### Selecting one of the crystals of space group Fm-3m by its band gap

Calculations with revPBE in PySCF 2.15.1 search 8 crystals of space group Fm-3m for a band gap of 0.5 eV, within 0.1 eV. One candidate is calculated at a time. Before the calculations, all structures were relaxed with PBEsol.

The table lists the candidates with their known mean atomic mass.

```
candidate   mean atomic mass (u)
CsRb3                       97.3
Ba2HgTeO6                   69.9
BaSrTi2O6                   41.7
Ba2FeTeO6                   55.4
Ba2CaTeO6                   53.8
Cs2GeCl6                    61.2
Ba2ZnTeO6                   56.4
Rb2LiInCl6                  50.5
```

Earlier results for crystals of space group Fm-3m suggest a rule. A higher mean atomic mass mostly comes with a smaller band gap. Candidates were chosen with this in mind.

The first calculation, for BaSrTi2O6, gives 1.8 eV.

The value is too high. The search moves to a higher mean atomic mass. Ba2ZnTeO6, with 56.4 u, gives 0.5 eV.

The crystal meets the condition. The search took two runs.